# How the biaxial strain in the (0001) plane sets the volume per atom of PbSb2O6 (P-31m)

This section asks which biaxial strain in the (0001) plane gives PbSb2O6 (P-31m) a volume per atom of 14.721 Å³, within 0.020 Å³. Each run is a PBEsol calculation in GPAW 26.7.0. Runs are only possible at the following settings: -1, 0, +1 and +2 %.

Our first run is at 0 % and gives 14.587 Å³. It is well established that stretching a crystal usually gives it more volume. With the current value too low, the sensible next choice is +1 %, and it yields 14.711 Å³. That is within the tolerance, so the search stops here.